Finding a crystal with a given maximum zone-centre phonon frequency without LO shift among crystals of space group Immm

The question was which of 9 crystals of space group Immm reaches a maximum zone-centre phonon frequency without LO shift of 650.11 cm⁻¹ within 30.00 cm⁻¹, and we answered it by calculating one candidate at a time with PET-OMat-S in UPET. For each candidate the bulk modulus is already known from earlier calculations:

```
candidate,bulk modulus (GPa)
Sc2GaN3,194
Zr3HfO8,199
Si3SnO8,231
TiW3Si8,195
Co2Ni3,186
InNi2Sb,104
Ta3NiC4,295
AlCo2Rh,184
CoNi2Ge6,120
```

For crystals of space group Immm, earlier results show a higher maximum zone-centre phonon frequency without LO shift mostly where the bulk modulus is higher, so this trend guides the search.

The first candidate is Zr3HfO8, whose maximum zone-centre phonon frequency without LO shift comes out as 752.96 cm⁻¹. This is too high, so we turned to a crystal with a lower bulk modulus: AlCo2Rh, whose bulk modulus is 184 GPa, gives 363.87 cm⁻¹. The last two results, taken on a straight line, call for a bulk modulus near 195 GPa, and the best match remaining, TiW3Si8 with 195 GPa, gives 404.30 cm⁻¹. Taken together, the results so far and the rule guiding the search place the wanted crystal at a bulk modulus between 195 GPa and 199 GPa, but none of the remaining untried candidates falls in that range. The closest result was that of Zr3HfO8, at 752.96 cm⁻¹, so the search ends here after three runs without a match.